The aim is to find which of 10 lithium-doped crystals has a substitution energy of 5.0 eV, within 0.2 eV. The substitution energy is calculated for one candidate at a time, with PET-OMat-S+D3(BJ) in UPET. Earlier calculations provide the change in volume per atom of the candidates. The following table summarises them.

```
candidate,crystal structure,defect,change in volume (%)
AlN,wurtzite,"Li-doped, cell of 72 atoms",0.55
NaLaO2,R-3m,"Li-doped, cell of 28 atoms",-0.97
Si3GeC4,P-43m,"Li-doped, cell of 32 atoms",0.36
SiC,zinc blende,"Li-doped, cell of 54 atoms",0.72
ZnCdHgS3,C2,"Li-doped, cell of 24 atoms",-0.22
MgZn3O4,P3m1,"Li-doped, −2% biaxial strain in the (0001) plane, cell of 32 atoms",-0.80
WSe2,P6_3/mmc,"Li-doped, cell of 54 atoms",-0.08
MgZn5Te3S3,Pm,"Li-doped, cell of 24 atoms",-0.97
Zn3In2S6,P3m1,"Li-doped, cell of 33 atoms",-0.16
MgZnO2,P4/mmm,"Li-doped, −1.5% biaxial strain in the (001) plane, cell of 32 atoms",-0.41
```

Among lithium-doped crystals, a larger change in volume per atom mostly goes with a higher substitution energy, as earlier results show. The search uses this to choose the next candidate. Li-doped MgZn3O4 is calculated first. The result is 0.2 eV. A result that is too low calls for a larger change in volume per atom. The candidate Li-doped Si3GeC4 has 0.36 %. It yields 4.2 eV. Line through the last two results: change in volume per atom ≈ 0.59 %. Nearest candidate left is Li-doped AlN at 0.55 %. It gives 5.0 eV. The result meets the target of 5.0 eV within the tolerance. This crystal is the one sought, and the search ends after three runs.